**A worked example: setting the band gap of Cd7Se2S5 (R3m) through the biaxial strain in the (0001) plane**

The task is to find the biaxial strain in the (0001) plane at which Cd7Se2S5 (R3m) has a band gap of 0.36 eV, allowing a deviation of 0.01 eV. To do so, we perform calculations with PBE in VASP 6.6.1. Only the settings -4.5, -3, -1.5 and 0 % are available for the calculations.

At -1.5 %, the calculated value is 0.53 eV. Because the value is too high and one run gives no sense of direction, we make a second run, at 0 %. This gives 0.57 eV. The last step went the wrong way, so we turn to the other side and try -3 %. This gives 0.46 eV. A linear estimate from the last two runs places the target near -5.7 %. The closest setting we can use is -4.5 %, and there the result is 0.36 eV. This lies within the tolerance, and we stop the search at this point.